Finding the share of Se replaced by S that gives MgCd4HgSe6 (Cm) a chosen band gap

This search looks for the share of Se replaced by S that gives MgCd4HgSe6 (Cm) a band gap of 1.16 eV ± 0.01 eV. The runs are made with r2SCAN in VASP. The available settings are limited to 0, 33.3, 50, 83.3 and 100 %.

A first calculation at 0 % yields 1.00 eV. The first run used an end setting. Its result is too low. So the remaining candidates all lie on one side. The run at 50 % comes next. It yields 1.17 eV. This is within the tolerance. The search ends.